The aim is to find the biaxial strain in the (001) plane that gives LaP (rock salt) a density of 4.986 g/cm³, within 0.020 g/cm³. This is worked out with a series of calculations using PBE in VASP. Runs are possible at -2.4, -1.2, 0, +1.2 and +2.4 %, and at no other settings.

We start at −1.2 % and get 5.199 g/cm³. With the current value too high, we can use a simple physical fact. Stretching a crystal usually lowers its density. Following this, the search moves to 0 % and obtains 5.096 g/cm³.

A straight line through the last two runs reaches the target at about +1.3 %. The nearest available setting is +1.2 %, which gives 4.996 g/cm³. That is within the tolerance, so the search ends here after three runs.

The table below lists every run described above, in the order in which they were made.

```
strain (%)	density (g/cm³)
-1.2	5.199
0	5.096
1.2	4.996
```